## A target electron affinity among sheets that contain sulfur

The aim is to find, among 11 sheets that contain sulfur, a crystal whose electron affinity is 5.262 eV within 0.090 eV. We calculate one candidate after another, using PBEsol in GPAW. The crystal structures had been relaxed with PBE before these calculations.

For each candidate, the band gap is available from previous calculations and is listed below.

```
candidate,band gap (eV)
Ga3Se2S,1.9
HfSnS4,0.3
BiAsS3,0.9
In3Se2S,1.4
Au2HgSiS4,0.9
Al2SeS2,0.5
BiPS3,0.5
Ti3Se5S,0.5
MgAu2SiS4,1.9
Al3Se2S,1.9
Zr2Se3S,0.4
```

For sheets that contain sulfur, earlier results suggest that the electron affinity is mostly smaller where the band gap is larger. We let this guide the search.

For the first candidate, MgAu2SiS4, the calculation gives 3.477 eV.

The result is below the target, so we pick a crystal with a smaller band gap. BiPS3, at 0.5 eV, gives 5.207 eV.

This crystal meets the target of 5.262 eV within the tolerance, which ends the search after two runs.